Target ionisation energy for KCaCO3F (P-6m2) and the thickness of a film with (11-20) faces that yields it

Target: an ionisation energy of 5.676 eV for KCaCO3F (P-6m2), within 0.002 eV. The thickness of a film with (11-20) faces is varied. Runs use PBE in the unnamed code. Runs are available only at 5.2, 7.7, 10.3 and 12.9 Å.

The first run is at 5.2 Å. It gives 5.572 eV. Since the first value was too low and came from an end setting, the search can only move one way. It moves to 10.3 Å, which gives 5.675 eV. This is within the tolerance. The search ends.